### Selecting among crystals that contain selenium by minimum direct gap

Among 8 crystals that contain selenium, the search looks for one with a minimum direct gap of 0.370 eV, within 0.090 eV. Each candidate is calculated separately with PBEsol in Elk. A prior relaxation with PBE provided the crystal structures for these calculations. The mean atomic mass of each candidate is already known and is listed below.

```
candidate     structure  mean atomic mass (u)
Li2CdSiSe4          I-4                  58.8
Mg2SeS             P3m1                  39.9
Zn2GaCuSe4        I-42m                  72.5
MgSe        zinc blende                  51.6
Y2SeO2            P-3m1                  57.8
CaSe          rock salt                  59.5
Cd5Te3Se2         I-4m2                 110.3
ZrHfSe4            Pmmn                  97.6
```

The choice of candidate follows a trend from earlier results for crystals that contain selenium: where the mean atomic mass is higher, the minimum direct gap is mostly smaller. The search starts with Li2CdSiSe4, which gives 2.287 eV. Since the value is above the target, a crystal with a higher mean atomic mass is chosen next. This is ZrHfSe4, at 97.6 u, and it gives 0.200 eV. With the value too low, Zn2GaCuSe4 follows, with a lower mean atomic mass of 72.5 u. It yields 0.329 eV. With this value inside the tolerance, the crystal is the one sought, and the workflow finishes after three runs.